The task is to find, among 11 crystals of space group P422, a crystal with a longitudinal speed of sound of 4.18 km/s, give or take 0.10 km/s. We compute the candidates one by one with PET-OMat-S in UPET.

Earlier calculations give the volume per atom of each candidate. They are listed below.

| candidate | volume per atom (Å³) |
|---|---|
| Nb8AlNi2Si | 16.5 |
| Ta8NiPt3 | 17.2 |
| TaNbTe8 | 30.0 |
| Ta8Co3Ni | 15.6 |
| Nb8GaNi2Si | 16.4 |
| In8Ni2AgAu | 20.8 |
| In8CoCuPd2 | 20.4 |
| Hf8Al3Ge | 20.1 |
| TaNbS8 | 18.6 |
| In8Co2AgAu | 20.8 |
| Ta8CoNi3 | 15.6 |

We use a trend from earlier results for crystals of space group P422: where the volume per atom is larger, the longitudinal speed of sound is mostly lower. The first candidate is Nb8GaNi2Si. Its longitudinal speed of sound comes out as 5.92 km/s. Too high. Next is In8Ni2AgAu, whose volume per atom is larger, at 20.8 Å³. The result is 3.07 km/s. A straight line through the last two results puts the target at a volume per atom of about 19.1 Å³. Of the remaining crystals, TaNbS8 comes nearest (18.6 Å³). It gives 5.29 km/s. A line through the last two points suggests a volume per atom of roughly 19.7 Å³. Among those left, Hf8Al3Ge is closest at 20.1 Å³ and gives 4.23 km/s. This crystal is the one we were looking for.